Searching crystals that contain zinc for a chosen cohesive energy

The task is to find, among 12 crystals that contain zinc, a crystal whose cohesive energy is 4.844 eV/atom, to within 0.070 eV/atom. Each candidate is calculated in turn with RPA@HF in VASP. These calculations start from structures that had been relaxed with r2SCAN, not with the method used for the values themselves. The mean atomic mass is already known for every candidate and is listed in the table below.

```
candidate  structure  mean atomic mass (u)
ZnCdSeS         Pmm2                    72
ZnCdTeSe        Pmm2                    96
ZnSiO3           R3c                    28
CaZnO2         P-4m2                    34
ZnAlPSe          R3m                    51
ZnGeO3           R3c                    37
HgZnTe2        P-4m2                   130
ZnAlSbSe         R3m                    73
MgZnO2         P-4m2                    30
SrZn2O3         Immm                    44
ZnCdO2         P-4m2                    52
ZnBeSe2          R3m                    58
```

In earlier results for crystals that contain zinc, the mean atomic mass and the cohesive energy have mostly moved in opposite directions, so that a higher mean atomic mass usually means a lower cohesive energy. We follow this pattern when choosing the next candidate.

We begin with ZnCdTeSe. Its cohesive energy comes out as 2.263 eV/atom.

That is too low, so the next candidate should have a lower mean atomic mass: ZnSiO3, at 28 u. It gives 4.818 eV/atom.

That is close enough to 4.844 eV/atom, and the search ends with this crystal.